For W5Si3 (I4/mcm), I determine with PBEsol calculations in VASP the strain along [001] under uniaxial stress at which the volume per atom comes to 14.312 Å³ within 0.010 Å³. For this question I was limited to -1, 0, +1 and +2 %.

The initial run at -1 % gives a value of 14.145 Å³. At this point my result was too low. It is known that stretching a crystal usually gives it more volume, so the next setting I chose was 0 %, and it yielded 14.213 Å³. A straight line through the last two runs reaches the target at about +1.5 %. The nearest available setting is +1 %, which gives 14.281 Å³. Since the previous step went the right way but not far enough, the next run is at +2 %. The result is 14.349 Å³. I end this search without a suitable setting. The target of 14.312 Å³ falls between the results of the neighbouring settings +1 % and +2 %, and both lie outside the tolerance. The better of them is +1 %, giving 14.281 Å³. A straight-line estimate between them puts the target near +1.5 %.